**The band gap of crystals of space group Cc that contain phosphorus: locating a crystal with a wanted value**

The task is to find which of 9 crystals of space group Cc that contain phosphorus has a band gap of 1.560 eV, within 0.050 eV. For this, the band gap of one candidate after another is calculated with PBE, using GPAW. Before these calculations, the crystal structures had been relaxed with PBEsol. The following table lists the mean atomic mass of each candidate, which is already known.

| candidate | mean atomic mass (u) |
|---|---|
| Al3AsP2 | 36 |
| Al2GaP3 | 36 |
| VPO5 | 23 |
| In3AsP2 | 80 |
| Nb4AsP3 | 67 |
| Al2AsP | 40 |
| Ga3P2N | 48 |
| Ga3AsP2 | 58 |
| LiPSe2 | 49 |

The choice of candidates can be guided by earlier results for crystals of space group Cc that contain phosphorus. In those, the band gap was mostly smaller when the mean atomic mass was higher.

The calculation is first made for VPO5, giving 1.684 eV. The value is too high. The next candidate is therefore Al3AsP2, whose mean atomic mass of 36 u is higher, and 1.527 eV is found for it. The crystal that was sought has thus been found.